The aim here is to find the uniaxial strain along x at which the band gap of SnO (P4/nmm) reaches 0.21 eV, to within 0.01 eV. This was done with calculations using PBE+D3(BJ) in the unnamed plane-wave code. The calculations were limited to the settings 0, +1.2, +2.4 and +3 %. Any answer therefore refers to one of these values rather than to a point in between.

At 0 %, the first calculation gives 0.00 eV. The first run used the setting at one end of the available range, and the value it gave was too low. This meant that only the settings on one side of it were left to try, so the next run used +1.2 %, which gave 0.10 eV.

A linear estimate from the last two runs puts the target at roughly +2.52 %, so the next run was at +2.4 %, the closest setting available. It gives 0.21 eV. As this falls within the tolerance, no further runs were needed.